The task is to find which of 10 crystals of four elements has an effective electron mass of 0.395 mₑ, to within 0.010 mₑ. The effective electron mass is calculated for one candidate at a time with PBE in PySCF. The geometries used here are those obtained from an earlier relaxation with PBEsol. Previous calculations provide the band gap for each candidate, as follows.

```
candidate	structure	band gap (eV)
Cs2GePbI6	Fm-3m	0.7
YScInN3	P3m1	1.2
YAlInN3	P3m1	1.6
Al3SbAsP	P3m1	0.6
Si3Ge2PbC6	P31m	1.9
Al2CuAgSe4	I-4	1.0
RbPbI2Br	P4/mmm	1.0
YZnAgP2	P3m1	0.4
YScAlN3	P3m1	0.3
Zr2SiGeO8	Pm	2.3
```

In crystals of four elements, earlier calculations show the effective electron mass tending to be larger when the band gap is larger. Candidates are chosen with this in mind.

We began with Al2CuAgSe4, which gives 0.122 mₑ.

Next comes Zr2SiGeO8, chosen for its larger band gap of 2.3 eV because the last result was too low, and it yields 0.502 mₑ.

The last two results, joined by a straight line, point to a band gap of about 1.9 eV. Si3Ge2PbC6, with 1.9 eV, is the closest remaining candidate and gives 0.399 mₑ.

This crystal meets the requirement, and no further candidates need checking.